## Tuning of ZrHf2TiS8 (P-42m) toward a target minimum direct gap by means of the pressure

For ZrHf2TiS8 (P-42m), the pressure is sought at which a minimum direct gap of 1.39 eV is obtained, with a tolerance of 0.01 eV. All runs were carried out with HSE06 in VASP. The structures used here were obtained from a previous relaxation with LDA. Runs can be carried out at 0, 2.5, 5, 7.5 and 10 GPa and at no other settings.

A first run at 0 GPa gives 1.54 eV. Since the value at the extreme setting used first was too high, the search was continued on the only remaining side, with 5 GPa. A value of 1.47 eV was obtained.

A linear estimate from the last two runs places the target at about 10.7 GPa. The calculation is therefore performed at 10 GPa, the closest available setting, and yields 1.39 eV. This is within the tolerance of the target, 1.39 eV, and the search was ended after three runs.